The aim is an in-plane stress of 2.792 GPa (tolerance 0.300 GPa) for AlGaSbP (Pmm2), to be reached by adjusting the biaxial strain in the (010) plane. All runs are carried out with the unnamed plane-wave code at the r2SCAN level. Only the settings -2, -1, +1 and +2 % can be used for runs.

The initial run is carried out at -1 % and gives -1.490 GPa.

A value that is too low has been obtained up to this point. Given that more stretching needs more tensile stress, the next run is made at +1 %. The result is 1.430 GPa.

On a straight line through the last two results the target lies near +1.9 %. This is approximated by +2 %, which gives 2.784 GPa.

With this result inside the tolerance, the search is complete after three runs.

The runs described above are listed below in the order in which they were carried out.

```json
[
  {"strain (%)": -1, "in-plane stress (GPa)": -1.490},
  {"strain (%)": 1, "in-plane stress (GPa)": 1.430},
  {"strain (%)": 2, "in-plane stress (GPa)": 2.784}
]
```